# Band gap among crystals with the wurtzite structure

Among 12 crystals with the wurtzite structure, one is sought whose band gap equals 2.3 eV to within 0.2 eV. Candidates are calculated in turn with WC, using FLEUR. Structural relaxation preceded these calculations and was carried out with PBE. Known in advance for all candidates is the mean atomic mass, as listed here:

| candidate | mean atomic mass (u) |
|---|---|
| AlSb | 74 |
| SiC | 20 |
| LiCl | 21 |
| CrSe | 65 |
| HgS | 116 |
| ZnO | 41 |
| AlN | 20 |
| MgS | 28 |
| SiGe | 50 |
| InAs | 95 |
| AlP | 29 |
| MgTe | 76 |

The choice follows a trend seen in earlier results for crystals with the wurtzite structure, in which a higher mean atomic mass mostly goes with a smaller band gap.

For ZnO, the first candidate, the calculation yields 0.6 eV.

A lower mean atomic mass is called for, as the last value was too low. For SiC, with a mean atomic mass of 20 u, the calculation gives 2.2 eV.

This crystal therefore meets the requirement, and the search ends.